This section describes how I searched for the share of Gd replaced by In at which the mean nearest-neighbour distance of GdScO3 (P-3m1) equals 2.181 Å within 0.005 Å, with calculations at the MACE-MPA-0 level in MACE 0.3.16. Only 0, 25, 50, 75 and 100 % can be used as settings.

At 75 %, the first calculation yields 2.171 Å. This is below the target, and a single run does not show which way to go, so I made a second run at 100 %. It gives 2.147 Å. The change went the wrong way. Turning to the other side, at 50 %, gives 2.196 Å. Between the neighbouring settings 50 % and 75 % the result crosses the target of 2.181 Å, but neither run falls within the tolerance. Of the two, 75 % is closer, at 2.171 Å. Interpolating linearly, I estimate that the target would be reached at about 65 %.

The table below lists all runs described above, in the order in which I carried them out.

<table>
<tr><th>share replaced (%)</th><th>mean nearest-neighbour distance (Å)</th></tr>
<tr><td>75</td><td>2.171</td></tr>
<tr><td>100</td><td>2.147</td></tr>
<tr><td>50</td><td>2.196</td></tr>
</table>